Here the aim is to adjust the biaxial strain in the (100) plane until the volume per atom of Al3FeCo4 (P4/mmm) comes within 0.020 Å³ of 11.690 Å³. Each run is a calculation with PBE in VASP. The calculations can be carried out only at the following settings: 0, +1, +2 and +3 %.

At 0 %, the calculated value is 11.590 Å³. The current value is too low. From physics we expect the following: stretching a crystal usually gives it more volume. Following this, we continue with +1 % and obtain 11.697 Å³. The value agrees with the target of 11.690 Å³ within the tolerance, which concludes the search after two runs. Interpolating between the calculated points, we expect exactly 11.690 Å³ at about +0.93 %.